# Finding the strain along [001] under uniaxial stress that gives BeS (zinc blende) a chosen transverse strain

The task is to find the strain along [001] under uniaxial stress at which BeS (zinc blende) has a transverse strain of −0.24 %, within 0.04 %, using LDA in Quantum ESPRESSO 7.5. Calculations are available only at -1.5, -0.75, +0.75 and +1.5 %.

Starting at −0.75 %, the value is 0.22 %. +1.5 % comes next and gives −0.43 %. It was chosen because the value so far is too high and a crystal that is stretched in one direction usually shrinks across it. The last two runs, joined by a straight line, point to about +0.84 %. At +0.75 %, the nearest available setting, the value is −0.22 %. That is close enough to −0.24 %. The search needed three runs in all.